# A search through crystals of four elements for a given formation energy

The task is to pick out, among 10 crystals of four elements, one with a formation energy of -1.967 eV/atom, within 0.070 eV/atom. Each candidate is calculated in turn with PBEsol in the unnamed code.

Previous calculations supply the starting point here, namely the mean nearest-neighbour distance of each candidate:

| candidate | structure | mean nearest-neighbour distance (Å) |
|---|---|---|
| K2TaBiO6 | Amm2 | 2.154 |
| Ni3Pd2Ir3Si8 | Cm | 2.342 |
| Ca6Ge2SO | C2/m | 2.523 |
| CrAlMoC | P6_3mc | 2.165 |
| ZrHfSi2S8 | I-4m2 | 2.206 |
| NaLiNb2O6 | R3 | 1.962 |
| Ga2InAuSb4 | Pmm2 | 2.670 |
| Zn5HgTe5S | P3m1 | 2.570 |
| TiSi2Ge3N8 | Pm | 1.785 |
| Ba2Mn3As2O2 | I4/mmm | 2.313 |

Past results for crystals of four elements suggest that a larger mean nearest-neighbour distance mostly comes with a higher formation energy. The search leans on that tendency when picking candidates.

To start with, Ni3Pd2Ir3Si8 is calculated and gives -0.665 eV/atom. That is too high, so the next candidate should have a smaller mean nearest-neighbour distance: NaLiNb2O6, with 1.962 Å. It gives -2.575 eV/atom. A linear estimate places the target at a mean nearest-neighbour distance of around 2.083 Å, so the next candidate is K2TaBiO6, whose mean nearest-neighbour distance is 2.154 Å. It gives -1.918 eV/atom. The result sits close enough to the target to settle the matter, and the search ends with this crystal after three runs.